This search fixes the biaxial strain in the (0001) plane for which GePbB2O6 (R-3) reaches a band gap of 3.912 eV, give or take 0.030 eV. Calculations: PBEsol, GPAW. The setup allows runs at -3, -1.5, 0, +1.5 and +3 % and at no other settings.

First run at 0 %: 3.596 eV. Too low so far, and the direction is unclear from a single run. We add a run at +1.5 %: 3.441 eV.

We fit a straight line to the last two runs, which hits the target near −3.1 %. The run at −3 %, closest to that, gives 3.914 eV. This is within the tolerance, so the search stops here.